For Hf3TiAl2C2 (P3m1), the question is which biaxial strain in the (10-10) plane brings the density to 8.927 g/cm³, within 0.020 g/cm³. This is answered by calculations with PBEsol in GPAW. Runs are limited to -1.5, -0.75, 0, +0.75 and +1.5 %, and no intermediate settings are available.

At 0 %, the starting point, the result is 8.732 g/cm³.
So far the value is too low. It is known that stretching a crystal usually lowers its density. The search therefore moves to -0.75 %, which gives 8.834 g/cm³.
The last two results define a straight line that meets the target at about -1.43 %. At -1.5 %, the nearest setting available, the value is 8.936 g/cm³.
This agrees with the target of 8.927 g/cm³ within the tolerance, and the search ends after three runs.